## The Young's modulus of crystals that contain oxygen: a screening for a target value

Among 12 crystals that contain oxygen, the aim is to find one with a Young's modulus of 173.92 GPa, within 7.00 GPa. The Young's modulus is calculated with SevenNet-l3i5 in SevenNet 0.13.0, one candidate at a time.

Previous calculations have determined the formation energy of all candidates. The table gives these results.

```
candidate	structure	formation energy (eV/atom)
Sc2ZnO4	spinel	-2.910
TiSiPb2O6	P4/mmm	-2.068
CdSnO3	C2/m	-1.349
MgZnO2	Pmc2_1	-2.039
BaSr2Ti3O9	P-3m1	-3.119
LaYSi2O7	C2/m	-3.208
Sr3MgO	Pm-3m	-1.100
Mg5ZnSi2O10	C2/m	-2.577
MgZnCd2O4	Amm2	-1.492
YInSi2O7	C2	-2.729
NaYGe2O6	P4/mmm	-2.067
InAgO2	R-3m	-1.059
```

Earlier work on crystals that contain oxygen links the formation energy to the Young's modulus inversely. Where the formation energy is higher, the Young's modulus mostly falls. This guides the selection. Sr3MgO is calculated first. The result is 43.96 GPa. Since the result is too low, a candidate with a lower formation energy is chosen. Mg5ZnSi2O10 has a formation energy of −2.577 eV/atom and gives 174.89 GPa. It meets the target of 173.92 GPa within the tolerance. The search ends after two runs.